Tuning the mean nearest-neighbour distance of Si11Ge (P-4m2) by biaxial strain in the (001) plane

Here the biaxial strain in the (001) plane is varied until the calculated mean nearest-neighbour distance of Si11Ge (P-4m2) lies within 0.0020 Å of 2.3618 Å. All runs use Tersoff in LAMMPS. The available settings are 0, +1.2, +2.4 and +3.6 %, and runs at any other setting are not possible.

The search begins at 0 %, where the calculation gives 2.3569 Å. It is known that stretching a crystal usually moves its atoms apart. With the value so far too low, the workflow continues on the side this indicates and calculates +1.2 %, which yields 2.3662 Å. The search ends without a setting that satisfies the tolerance. Its best result comes from +1.2 %, at 2.3662 Å. Since the target of 2.3618 Å falls between the values for the adjacent settings 0 % and +1.2 %, a linear estimate between them puts the matching setting near +0.6 %.